Goal: find, among 11 crystals that contain boron, a crystal whose minimum direct gap is 4.3 eV give or take 0.2 eV. Method: PBE, code: VASP, one crystal per run. From earlier calculations we already know the formation energy of every candidate. Here they are:

| candidate | structure | formation energy (eV/atom) |
|---|---|---|
| LaSc2BO6 | R32 | −2.9884 |
| AlBPN | P3m1 | −0.7604 |
| Al3BN4 | P3m1 | −1.1196 |
| BC2N | P222_1 | −0.1698 |
| B4PN3 | P-43m | −0.5334 |
| AlIn2BN4 | Pm | −0.1610 |
| LuB3O6 | C2 | −2.7781 |
| Al3B2As3P2 | R3m | −0.1881 |
| ScB4N5 | R3m | −0.8193 |
| CuBS2 | R3m | −0.1145 |
| AlBO3 | R-3c | −2.7107 |

Earlier results tell us that for crystals that contain boron, the minimum direct gap is mostly smaller when the formation energy is higher. That guides the choice here.

We start with AlIn2BN4, which gives 0.8 eV. That is too low, so next we take a crystal with a lower formation energy: AlBO3, whose formation energy is −2.7107 eV/atom. It gives 5.9 eV. The result is above the target. We move to a higher formation energy and pick ScB4N5 (−0.8193 eV/atom), which gives 2.1 eV. The result is below the target. We move to a lower formation energy and pick Al3BN4 (−1.1196 eV/atom), which gives 4.2 eV. That is within the tolerance, so this is the crystal we were looking for.